The task: find, among 13 crystals that contain zinc, a crystal whose band gap is 2.19 eV within 0.10 eV. We run PBE+U in VASP, one candidate at a time. We used structures already relaxed with PBEsol and did not relax them again.

This table gives the known mean atomic mass for every candidate.

```
candidate,mean atomic mass (u)
ZnCoPb2Se4 (P4/mmm),106.8
Ca3ZnF8 (Cmmm),28.1
Mg2Zn3CdO6 (P3m1),37.8
MgSc4ZnSe8 (F-43m),64.4
ZnS (P6_3mc),48.7
Zn2Pb2TeSe3 (Pm),113.7
MnZnCdS3 (Imm2),54.8
ZnCdTe2 (P3m1),108.2
MgZnTe2 (P3m1),86.2
TiZnO3 (R-3),32.2
ZnGa2Se4 (Ama2),74.4
TiZn3NiSiO8 (R3m),32.8
Zn2TeSe (P3m1),84.3
```

We can use what is known for crystals that contain zinc. In earlier results, those with a higher mean atomic mass mostly had a smaller band gap, so that is how we pick.

The first calculation, for Zn2Pb2TeSe3, gives a band gap of 0.77 eV. Below the target, so a lower mean atomic mass is next: MgZnTe2 with 86.2 u. Result: 1.55 eV. From the last two results, a straight line gives a mean atomic mass of about 63.6 u. Closest among the rest is MgSc4ZnSe8 at 64.4 u, which gives 0.56 eV. The result for MgSc4ZnSe8 moved away from the target, against the rule of thumb, so mean atomic mass is not all that counts. We continue. Since that is too low, we choose TiZn3NiSiO8, with a lower mean atomic mass of 32.8 u, and obtain 3.11 eV. Fit a straight line to the last two results and the target falls at a mean atomic mass of roughly 44.2 u. We take ZnS, with 48.7 u, and get 2.58 eV. The linear estimate from the last two results is a mean atomic mass of about 60.4 u. Of those left, MnZnCdS3 is nearest at 54.8 u: 2.16 eV. So this crystal is the one we were looking for.